The volume per atom of HfFeSe (half-Heusler) as a function of strain along [111] under uniaxial stress

We ask at which strain along [111] under uniaxial stress the volume per atom of HfFeSe (half-Heusler) reaches 16.364 Å³, within 0.010 Å³. PBE calculations in CP2K answer this. Calculations are available only at -1.2, 0, +1.2 and +2.4 %.

At 0 %, the result is 16.326 Å³. The current result is too low. It is known that stretching a crystal usually gives it more volume. The search therefore moves to +1.2 %, which gives 16.398 Å³. Results for 0 % and +1.2 % enclose the target of 16.364 Å³. These settings are neighbours, and both miss the tolerance. The best result is 16.398 Å³, for +1.2 %. Interpolating linearly gives an estimate of about +0.6 %.